### Crystals of space group P4/mmm with a specified maximum zone-centre phonon frequency without LO shift

Target: maximum zone-centre phonon frequency without LO shift = 827.6 cm⁻¹ ± 20.0 cm⁻¹. Candidates: 11 crystals of space group P4/mmm. Method: PBE in the unnamed code, one candidate per run.

The mean nearest-neighbour distance of each candidate is known from earlier calculations and is listed below.

```
candidate	mean nearest-neighbour distance (Å)
Ba2NaLaTi4O12	2.13
Rb2SnPbI6	3.41
MgZn3Sb2S	2.70
BaSrPb2O6	2.33
TaAlCo2	2.53
YGa5Co	2.62
HfTi2PbO6	2.10
TiAlCo2	2.53
CrWO6	1.85
Ca2ScTaO6	2.12
SrCaHf2O6	2.24
```

The choice is guided by earlier results for crystals of space group P4/mmm, in which a larger mean nearest-neighbour distance was mostly accompanied by a lower maximum zone-centre phonon frequency without LO shift.

The first run, on Ba2NaLaTi4O12, yields 784.2 cm⁻¹. Too low. Next: HfTi2PbO6, with a smaller mean nearest-neighbour distance (2.10 Å). Result: 673.5 cm⁻¹. Contrary to the guide, HfTi2PbO6 moves the result away from the target. The mean nearest-neighbour distance is therefore not the only factor, and the search goes on. Since the value lies below the target, CrWO6 is chosen for its smaller mean nearest-neighbour distance of 1.85 Å. It yields 836.4 cm⁻¹. This is the crystal sought. The search is complete after three runs.